Adjusting biaxial strain in the (001) plane to reach a set minimum optical phonon frequency in VIr (P4/mmm)

This search looked for the biaxial strain in the (001) plane that brought the minimum optical phonon frequency of VIr (P4/mmm) to 166.28 cm⁻¹, with a tolerance of 0.80 cm⁻¹, using PBEsol in VASP. The workflow allowed runs at -0.75, 0, +0.75 and +1.5 % and at no other settings.

Starting at 0 %, the calculated value was 178.01 cm⁻¹. The value was above the target. Since one run gave no direction, a second run followed at +0.75 %, giving 171.94 cm⁻¹. The last two runs, joined by a straight line, pointed to about +1.45 %. At +1.5 %, the closest available setting, the result was 165.96 cm⁻¹. The result lay close enough to the target of 166.28 cm⁻¹, so the search stopped here.